Electron affinity among films with (11-20) faces

Which of these 11 films with (11-20) faces has an electron affinity of 4.53 eV, within 0.10 eV? Each candidate is calculated in turn, with PBE in CP2K 2026.2.

Earlier calculations give the band gap of each candidate:

```json
[
  {"candidate": "CrAuS2(11-20)", "crystal structure": "R-3m", "film": "7.1 Å", "band gap (eV)": 0.362},
  {"candidate": "Al2GaAs2P(11-20)", "crystal structure": "P3m1", "film": "5.9 Å", "band gap (eV)": 0.452},
  {"candidate": "GaIn2As2P(11-20)", "crystal structure": "P3m1", "film": "6.3 Å", "band gap (eV)": 0.608},
  {"candidate": "Al4Bi2SbP(11-20)", "crystal structure": "P3m1", "film": "8.7 Å", "band gap (eV)": 0.991},
  {"candidate": "GeTe(11-20)", "crystal structure": "R3m", "film": "8.4 Å", "band gap (eV)": 0.696},
  {"candidate": "AlAgTe2(11-20)", "crystal structure": "R-3m", "film": "4.1 Å", "band gap (eV)": 2.356},
  {"candidate": "CuScO2(11-20)", "crystal structure": "P6_3/mmc", "film": "8.1 Å", "band gap (eV)": 2.095},
  {"candidate": "ZnSiN2(11-20)", "crystal structure": "P3m1", "film": "4.6 Å", "band gap (eV)": 1.193},
  {"candidate": "LaY4N5(11-20)", "crystal structure": "R-3m", "film": "3.5 Å", "band gap (eV)": 0.864},
  {"candidate": "NaCaLaI6(11-20)", "crystal structure": "P312", "film": "4.0 Å", "band gap (eV)": 2.747},
  {"candidate": "AlInAs2(11-20)", "crystal structure": "R3m", "film": "4.2 Å", "band gap (eV)": 1.756}
]
```

Among films with (11-20) faces, earlier results link the two properties. When the band gap is larger, the electron affinity is mostly smaller. The choice follows this.

GeTe(11-20) is calculated first. It gives 4.00 eV.

The result is below the target. So the next pick is CrAuS2(11-20), with a smaller band gap of 0.362 eV. It gives 4.96 eV.

Draw a straight line through the last two results. The target falls at a band gap of roughly 0.512 eV. Next: Al2GaAs2P(11-20), with 0.452 eV. It gives 4.83 eV.

The last result is too high. So a crystal with a larger band gap is next: GaIn2As2P(11-20), with 0.608 eV. It gives 4.48 eV.

This is the crystal that was sought.